Which of 10 sheets that contain zirconium has an ionisation energy of 6.30 eV, within 0.04 eV? Runs with r2SCAN in VASP test one candidate at a time. Before these calculations, the structures had been relaxed with PBE+D3(BJ). The band gap of every candidate is known from earlier calculations:

| candidate | form | band gap (eV) |
|---|---|---|
| ZrSnSe3S | single layer | 1.070 |
| ZrNCl | single layer | 2.196 |
| ZrTiN2Cl2 | single layer | 1.452 |
| ZrHf2S6 | 2 layers | 1.401 |
| ZrS2 | parallel, S over Zr | 1.236 |
| ZrP2H2O6 | 2 layers | 4.887 |
| ZrSe2 | 5 layers | 0.502 |
| Zr2Hf2Se3S5 | 2 layers | 0.864 |
| ZrSnS4 | single layer | 0.580 |
| ZrHf2Se3S3 | single layer | 0.965 |

Among sheets that contain zirconium, a larger band gap mostly goes with a higher ionisation energy, according to earlier results. We use this to choose the next candidate.

Start with ZrHf2S6. The run gives 6.66 eV. Too high. So the next candidate has a smaller band gap. This is ZrSe2, at 0.502 eV. Result: 5.83 eV. A linear estimate places the target near a band gap of 1.011 eV. The next candidate is ZrHf2Se3S3 (0.965 eV), the closest of those remaining, with a result of 6.05 eV. Too low. So the next candidate has a larger band gap. This is ZrS2, at 1.236 eV. Result: 6.69 eV. A straight line through the last two results puts the target at a band gap of about 1.071 eV. Closest among those left is ZrSnSe3S (1.070 eV), which gives 6.31 eV. It matches 6.30 eV within the tolerance. The search ends with this crystal.